Using revPBE+D3(BJ) in CP2K, candidates from 15 crystals of two elements are calculated one after another to find a volume per atom of 35.1 Å³, within 0.9 Å³.

Known in advance, the mean atomic mass of the candidates is shown below.

| candidate | structure | mean atomic mass (u) |
|---|---|---|
| SrTe | rock salt | 107.6 |
| Al2O3 | Cmcm | 20.4 |
| ZnAg | CsCl type | 86.6 |
| CdS | zinc blende | 72.2 |
| BN | NiAs type | 12.4 |
| Sn3N4 | Fd-3m | 58.9 |
| CaS | rock salt | 36.1 |
| CaSe | rock salt | 59.5 |
| LiBr | rock salt | 43.4 |
| CaO | rock salt | 28.0 |
| SrS | rock salt | 59.8 |
| AlN | wurtzite | 20.5 |
| MgO2 | R-3m | 18.8 |
| CaTe | rock salt | 83.8 |
| Bi2Se3 | R-3m | 131.0 |

In earlier results for crystals of two elements, the volume per atom is mostly larger where the mean atomic mass is higher. This is used to choose the next candidate.

Starting with CaS, the calculation gives 22.3 Å³. Too low. Next comes CaTe, whose mean atomic mass is higher, at 83.8 u, and its result is 30.5 Å³. From a linear estimate through the last two results, the target lies near a mean atomic mass of 110.6 u. The closest remaining candidate is SrTe, at 107.6 u, which gives 35.6 Å³. Thus the crystal being looked for is found after three runs.